Among 10 crystals of space group Cmcm, a crystal with a density of 6.870 g/cm³, within 0.200 g/cm³, was sought. The density was calculated for one candidate at a time with PBE in Quantum ESPRESSO 7.5.

The mean atomic mass of each candidate, known beforehand, is listed below.

| candidate | mean atomic mass (u) |
|---|---|
| HfSi2 | 78.2 |
| YScInN3 | 48.5 |
| Al2Ni | 37.6 |
| CdSeO4 | 42.6 |
| LaSi6 | 43.9 |
| Na3ZrF8 | 26.0 |
| SrSi | 57.9 |
| YRe2GeC | 109.2 |
| Zr3ZnN | 70.6 |
| BaCoSeO | 72.8 |

The choice of candidates relied on earlier results for crystals of space group Cmcm, in which the density is mostly higher where the mean atomic mass is higher.

First, Na3ZrF8 was calculated. The result is 2.631 g/cm³. The value lies below the target. Zr3ZnN, whose mean atomic mass is higher at 70.6 u, was calculated next and gives 6.813 g/cm³. This crystal is the one sought, and the search ends after two runs.